# Required share of Sn replaced by Zr for a given bulk modulus of SnO2 (Pa-3)

For SnO2 (Pa-3) I looked for the share of Sn replaced by Zr that gives a bulk modulus of 284.71 GPa, accepting a deviation of up to 7.00 GPa. The calculations were done with rigid-ion Morse in LAMMPS. My runs are limited to 0, 25, 50, 75 and 100 %.

At 100 % the result is 303.07 GPa. The first run was at the end of the setting range, and its value was too high. With only one direction left, I moved to 50 %, which gave 255.39 GPa. The straight line through the last two results meets the target at about 81 %. At 75 %, the closest setting, the result is 270.43 GPa. The search ends without a match. Between the neighbouring settings 75 % and 100 % the result crosses 284.71 GPa, but neither run is within tolerance. I record 75 % as the closest, with 270.43 GPa, and estimate by straight-line interpolation that 284.71 GPa would be reached at about 86 %.